Biaxial strain in the (001) plane required for a given in-plane stress in Si2Ge3SnN8 (Pm)

The search determines the biaxial strain in the (001) plane at which the in-plane stress of Si2Ge3SnN8 (Pm) reaches −5.163 GPa to within 0.500 GPa, using PBEsol calculations in Quantum ESPRESSO. Results are available solely for -1.6, -0.8, +0.8 and +1.6 %.

The first run, at +1.6 %, gives 4.377 GPa. The value so far is too high. Since more stretching needs more tensile stress, the next run uses +0.8 %, which gives 2.265 GPa. By a straight line through the two latest runs, the target lies at about −2.01 %, so −1.6 % is next, giving −4.865 GPa. As this lies within the tolerance, no further runs are needed. The search took three runs.

The following table lists all runs in chronological order.

| strain (%) | in-plane stress (GPa) |
|---|---|
| 1.6 | 4.377 |
| 0.8 | 2.265 |
| −1.6 | −4.865 |